Question: which of the 9 crystals that contain potassium has a Debye temperature of 219.14 K, within 4.00 K? The Debye temperature is calculated with PBEsol in Quantum ESPRESSO 7.5, one candidate at a time. The mean atomic mass of each candidate is already known:

| candidate | structure | mean atomic mass (u) |
|---|---|---|
| KLaTe2 | R-3m | 108.3 |
| CsKB6H6 | F-43m | 17.4 |
| CsK3Cl4 | Pm-3m | 49.0 |
| K3SeF | Pm-3m | 43.1 |
| CsK3F4 | Pm-3m | 40.8 |
| KNaI2 | P4/mmm | 79.0 |
| K2IBr | P4/mmm | 71.2 |
| Rb3KH4 | Pm-3m | 37.4 |
| CsK3Br4 | Pm-3m | 71.2 |

Trend for crystals that contain potassium from earlier results: higher mean atomic mass, mostly lower Debye temperature. The candidates are chosen accordingly.

The first candidate is KLaTe2. Its Debye temperature: 178.28 K. Below the target, so the choice moves to a lower mean atomic mass. KNaI2 (79.0 u) gives 142.81 K. With KNaI2, the result moved away from the target. The rule of thumb fails here, so mean atomic mass is not the only factor. The search continues. Since the last result is too low, the next candidate has a lower mean atomic mass: Rb3KH4, at 37.4 u, giving 220.39 K. This crystal is the one sought, and the search ends.